**Pressure as a handle on the mean nearest-neighbour distance of TiTaVGe3 (Imm2)**

Using MACE-MPA-0 in MACE 0.3.16, we vary the pressure for TiTaVGe3 (Imm2) until its mean nearest-neighbour distance comes to 2.500 Å, within 0.004 Å. Only the settings 0, 5, 10 and 15 GPa are available for runs.

We start at 0 GPa and obtain 2.528 Å.

The value so far is too high. Since pressure usually brings the atoms closer together, the next run uses 5 GPa, which gives 2.499 Å.

That is within the tolerance, which ends the search after two runs.

Interpolation between the runs gives about 4.83 GPa for exactly 2.500 Å.